## Searching among point defects in crystals that contain tin for a wanted maximum gap near the Fermi level

Using r2SCAN in the unnamed plane-wave code, we calculate the maximum gap near the Fermi level of one candidate at a time, looking among 13 point defects in crystals that contain tin for one that gives 3.4 eV within 0.1 eV.

Before we start, it helps to look at the distance to the site's neighbours of each candidate, which is known from earlier calculations.

```
candidate,crystal structure,defect,mean distance to neighbours (Å)
CdSnO3,Pnma,12.5% Bi,2.1828
Si2Ge3SnN8,Pm,"C-doped, cell of 28 atoms",1.8915
BaSnO3,cubic perovskite,"Fe-doped, cell of 40 atoms",1.9999
Cu2SnS3,Cc,16.7% P,2.3618
Ge2SnO6,C2,"Ta-doped, cell of 36 atoms",1.8479
Sr2HfSnO6,C2/m,16.7% F,2.3074
Zn2GeSnAs4,I-4,"In-doped, cell of 40 atoms",2.6117
Si5Ge7Sn2,Imm2,"In-doped, cell of 28 atoms",2.6090
CdSnP2,I-42d,"Ge-doped, cell of 40 atoms",2.3551
Si3SnO8,Immm,8.33% Ga,1.9509
ThPtSn,half-Heusler,"Zr-doped, cell of 24 atoms",2.7890
Sn3N4,P6_3/m,"Ge-doped, cell of 28 atoms",2.3881
Sn3Se5S,–,"Cl-doped, sheet, cell of 27 atoms",2.8120
```

Among point defects in crystals that contain tin, earlier results show that the maximum gap near the Fermi level is mostly smaller when the distance to the site's neighbours is larger. This guides our choice of candidate.

Our first calculation is for Sr2HfSnO6 with 16.7% F, with a result of 2.5 eV. The result is below the target. Following the rule of thumb, we move to a smaller distance to the site's neighbours and choose Fe-doped BaSnO3 (1.9999 Å), which gives 1.3 eV. With Fe-doped BaSnO3, the search moved away from the target despite the rule of thumb. The distance to the site's neighbours does not decide everything, and we continue. We are below the target, so we go to Ta-doped Ge2SnO6, whose distance to the site's neighbours of 1.8479 Å is smaller. This gives 3.4 eV. This crystal matches the target closely enough, and the search is complete.